Setting the strain along [11-20] under uniaxial stress to obtain a target volume per atom for VSi2 (P6_422)

We want to know the strain along [11-20] under uniaxial stress for which the volume per atom of VSi2 (P6_422) comes to 12.475 Å³ within 0.010 Å³. Calculations with PBEsol, carried out in GPAW 26.7.0, will tell us. Only -2.4, -1.6, -0.8 and 0 % are available as settings for the runs, and any answer must be chosen from among them.

As a starting point we take 0 %, and the result is 12.545 Å³. Since the value is too high and stretching a crystal usually gives it more volume, there is no need to test settings on the other side. The next run, at -1.6 %, produces 12.401 Å³. If we draw a straight line through the two most recent results, it meets the target near -0.78 %. We therefore run at -0.8 %, the closest setting we can use, and get 12.472 Å³. That is close enough to the target of 12.475 Å³, and the search stops after three runs.